**Finding the biaxial strain in the (11-20) plane at which Au (hcp) reaches a target Fermi velocity**

Finding the biaxial strain in the (11-20) plane at which the Fermi velocity of Au (hcp) is 12.403 ×10⁵ m/s, within 0.020 ×10⁵ m/s, took several PBE calculations in VASP, which I describe below. I should add that I can only run the calculations at -0.5, 0, +0.5 and +1 % and at nothing in between.

My starting point was 0 %, and the result there was 12.447 ×10⁵ m/s. It was too high, and without a second point I had no idea which way to go, so I ran +0.5 % as well, giving 12.583 ×10⁵ m/s. The value moved away from the target, so the next run was at -0.5 %, on the opposite side, and came out at 12.324 ×10⁵ m/s. The search ended without a match. The target of 12.403 ×10⁵ m/s lies between the results for the neighbouring settings -0.5 % and 0 %, but neither comes within the tolerance. 0 % is the closer one, giving 12.447 ×10⁵ m/s. Interpolating linearly between the two, the target would be reached at about -0.18 %.